**Search among crystals of four elements for a given longitudinal speed of sound**

A search is made among 12 crystals of four elements for a longitudinal speed of sound of 7.94 km/s, within 0.20 km/s. One candidate at a time is calculated, with PET-MAD-S 1.6 in UPET. Known in advance for all candidates is the mean atomic mass, given in the following table.

| candidate | mean atomic mass (u) |
|---|---|
| Al3B3Sb5P (P3m1) | 63 |
| GaInTeS2 (Imm2) | 75 |
| WMoAsP3 (Cm) | 75 |
| Al2GaBi2P (Imm2) | 95 |
| BeCd2SeS2 (Imm2) | 63 |
| AlInB2As4 (R3m) | 58 |
| NaScAg2As2 (P-62m) | 72 |
| ScAlGaN3 (Imm2) | 31 |
| Hf4TiC2N3 (R3m) | 83 |
| HgSnTeS (P4/mmm) | 120 |
| Li2VSbO6 (R-3) | 28 |
| ZrBN2Cl (I-4m2) | 33 |

Previous results for crystals of four elements indicate that a higher mean atomic mass mostly comes with a lower longitudinal speed of sound. Candidates were chosen with this in mind.

First candidate: HgSnTeS. Result: 3.29 km/s. Below target, so the next candidate has a lower mean atomic mass: Al3B3Sb5P at 63 u, giving 5.29 km/s. The result is too low, so a crystal with a lower mean atomic mass is taken next: Li2VSbO6, with 28 u. It gives 7.94 km/s. The crystal sought has been found.